**Finding the pressure that gives Ga4GeO8 (C2/m) a target minimum direct gap**

This search looks for the pressure that brings the minimum direct gap of Ga4GeO8 (C2/m) to 2.176 eV within 0.040 eV, using VASP with PBE. The settings available for a run are 0, 3, 6 and 12 GPa, and nothing in between.

We start at 0 GPa and get 2.004 eV. With the first run at the end of the range already too low, every remaining candidate lies on one side. The workflow picks 3 GPa and obtains 2.182 eV. The result falls within the tolerance, which completes the search. For exactly 2.176 eV, interpolation between the runs gives a setting of roughly 2.90 GPa.